We seek, among 9 crystals that contain calcium, a crystal with a maximum zone-centre phonon frequency without LO shift of 1867 cm⁻¹. A deviation of 20 cm⁻¹ is accepted. Each candidate is calculated separately with PET-OMAD-S+D3(BJ), using UPET.

Each candidate's mean nearest-neighbour distance is available from earlier calculations. These values appear in the table that follows.

```
candidate                  mean nearest-neighbour distance (Å)
CaC2 (C2/c)                                             1.6780
CaSeO4 (I4_1/a)                                         1.7823
CaWO4 (I4_1/a)                                          1.8962
Ca2BrCl3 (P-6m2)                                        2.6381
CaMoO4 (I4_1/a)                                         1.8811
CaAl2S4 (spinel)                                        2.4537
CaTiO3 (cubic perovskite)                               2.0655
BaCaTi2O6 (Fm-3m)                                       2.1037
CaMg2Cl6 (C2/m)                                         2.4997
```

For crystals that contain calcium, earlier results indicate that the mean nearest-neighbour distance and the maximum zone-centre phonon frequency without LO shift tend to move in opposite directions. This informs which candidate to try. First, CaWO4 is calculated. Its maximum zone-centre phonon frequency without LO shift is 904 cm⁻¹. The value is too low. A smaller mean nearest-neighbour distance is called for, so CaSeO4 comes next (1.7823 Å). The result is 848 cm⁻¹. Against expectation, CaSeO4 moved away from the target. The mean nearest-neighbour distance is a useful guide, but not a complete one. We proceed. As the value lies below the target, CaC2 is selected, having a smaller mean nearest-neighbour distance of 1.6780 Å. It gives 1871 cm⁻¹. This crystal meets the requirement, and the search ends.